The question is this. At which number of layers does the minimum direct gap of MoTeSe (P-3m1) reach 1.256 eV, within 0.005 eV? We answer it with calculations using LDA in GPAW with local orbitals. The crystal structures were relaxed beforehand with PBE+D3(BJ), a different method from the one used for these values. The choice is restricted. Runs are possible at 1, 2, 3 and 5 layers, and not at values in between.

A first calculation at 1 layer gives 1.349 eV. The first setting tried was the outermost one available. The value it produced was too high. Only one direction is left open. The next run uses 3 layers and returns 1.270 eV. The direction was right and the step too short. A run further on, at 5 layers, gives 1.257 eV. That is close enough to 1.256 eV, and we can stop here.

Here are all the runs from this text, set out in order. The first row is the first run made.

```
layers  minimum direct gap (eV)
1                         1.349
3                         1.270
5                         1.257
```